Which of 10 crystals that contain scandium has a maximum zone-centre phonon frequency without LO shift of 702.1 cm⁻¹, within 20.0 cm⁻¹? We calculate the maximum zone-centre phonon frequency without LO shift one candidate at a time with PET-OMat-S in UPET 0.3.1.

Already known for all candidates is the mean atomic mass, shown below.

```
candidate	structure	mean atomic mass (u)
Sc2AlN3	C2/c	26.49
ScWC2	P6_3/mmc	63.20
ScTiAl2O6	P-3m1	24.28
Sc2Ge2Te4S	Cm	86.40
LiScCo4Se8	F-43m	65.67
Sc2GeTe3Se	Imm2	89.19
ScNbGe4	I422	71.40
Y2Sc2AlN5	I4mm	36.47
Sc2FeRuO6	R3	34.28
Sc3CoB2C2	Imm2	29.93
```

Among crystals that contain scandium, a higher mean atomic mass has mostly gone with a lower maximum zone-centre phonon frequency without LO shift in earlier results, and this guides the search.

We start with Y2Sc2AlN5, whose maximum zone-centre phonon frequency without LO shift comes out as 775.0 cm⁻¹.

To lower the result, the next candidate has a higher mean atomic mass: LiScCo4Se8 at 65.67 u, yielding 281.8 cm⁻¹.

Too low. A lower mean atomic mass is needed, so ScWC2 (mean atomic mass 63.20 u) is calculated, giving 692.4 cm⁻¹.

This is the crystal sought, found after three runs.